Finding a match for a specified density among crystals of three elements

We searched among 12 crystals of three elements for one with a density of 2.572 g/cm³, within 0.200 g/cm³, calculating the density with PBE in VASP for one candidate at a time. The table below gives the known mean atomic mass for every candidate.

| candidate | mean atomic mass (u) |
|---|---|
| Ga4AsP3 (Amm2) | 55.8 |
| AuCF (P4/mmm) | 76.0 |
| Mg4CdS3 (P-43m) | 38.2 |
| TiNbTe3 (cubic perovskite) | 104.7 |
| ScSn3Se (P-6m2) | 96.0 |
| BaCd3Se4 (P-4m2) | 98.8 |
| Mg3Cd2Se5 (R-3m) | 69.3 |
| ZrNb2N3 (Cmmm) | 53.2 |
| MgPt3N (Pm-3m) | 124.7 |
| Ca3Sn3N2 (P-3m1) | 63.0 |
| LiNb3P (P4/mmm) | 63.3 |
| Ga2SnO3 (I4/mmm) | 51.0 |

For crystals of three elements, a higher mean atomic mass has mostly been found alongside a higher density in earlier results, which informed the order in which candidates were examined.

1. We began with ZrNb2N3, for which the calculation yields 6.926 g/cm³.
2. This is above the target, so we turned to a crystal with a lower mean atomic mass, namely Mg4CdS3 (38.2 u), which gives 2.462 g/cm³.

The crystal thus meets the target of 2.572 g/cm³ within the tolerance and is the one the search was aimed at.